This section determines the share of As replaced by Sb at which the density of GaIn3As3P (Pmm2) reaches 5.291 g/cm³, within 0.006 g/cm³. The answer is obtained from r2SCAN calculations in VASP 6.6.1. The available runs are restricted to the settings 0, 33.3, 66.7 and 100 %.

The first run, at 100 %, gives 5.417 g/cm³.
Because the initial run was made at the extreme setting and its value was too high, the search could continue in one direction only. At 66.7 % the value is 5.375 g/cm³.
A straight line through the last two runs reaches the target at about 0 %. The nearest available setting is 0 %, which gives 5.289 g/cm³.
With this result the target of 5.291 g/cm³ is met within the tolerance, and the search ends.

Listed in chronological order, the runs were as follows.

<table>
<tr><th>share replaced (%)</th><th>density (g/cm³)</th></tr>
<tr><td>100</td><td>5.417</td></tr>
<tr><td>66.7</td><td>5.375</td></tr>
<tr><td>0</td><td>5.289</td></tr>
</table>